For TiWO5 (Pm), we search for the strain along [001] under uniaxial stress that gives a density of 6.236 g/cm³, within 0.008 g/cm³. Each run uses PET-MAD-S 1.6 in UPET 0.3.1. Only -3.6, -2.4, -1.2 and 0 % are available as settings for the runs.

The first run, at 0 %, gives 6.175 g/cm³.

With the value too low, we turn to -2.4 %, because stretching a crystal usually lowers its density. This run gives 6.288 g/cm³.

A straight line through the last two points meets the target at roughly -1.3 %. At -1.2 %, the nearest setting, we get 6.232 g/cm³.

This meets the target of 6.236 g/cm³ within the tolerance, which ends the search after three runs.